Selection among crystals that contain oxygen by transverse speed of sound

The aim is to identify, among 12 crystals that contain oxygen, a crystal whose transverse speed of sound is 5.094 km/s within 0.100 km/s. Candidates are calculated sequentially with PBE, using the unnamed code. The following table lists the mean atomic mass, already known, for each candidate.

| candidate | mean atomic mass (u) |
|---|---|
| LiNbO3 (R3c) | 29.6 |
| SrTi2PbO6 (Pmm2) | 48.7 |
| Ba2LaSbO6 (C2/m) | 63.1 |
| TiO2 (rutile) | 26.6 |
| Ti3GeO8 (P2/m) | 28.7 |
| La2FeBiO6 (R-3) | 63.9 |
| BaNbSbO6 (P312) | 49.8 |
| RbKSn2O3 (R-3m) | 58.6 |
| CsInWMoO8 (P3m1) | 54.6 |
| ZrHf2SnO8 (Cm) | 57.9 |
| LiInTeO (Pmm2) | 66.3 |
| LuYTa2O8 (P2) | 62.8 |

The selection relies on a trend seen in earlier results for crystals that contain oxygen: a higher mean atomic mass mostly accompanies a lower transverse speed of sound.

For the first candidate, SrTi2PbO6, the transverse speed of sound comes out as 2.611 km/s.

As the result lies below the target, TiO2 is chosen next for its lower mean atomic mass of 26.6 u. It yields 5.134 km/s.

With this result the target of 5.094 km/s is met within the tolerance, and the search among the crystals ends here.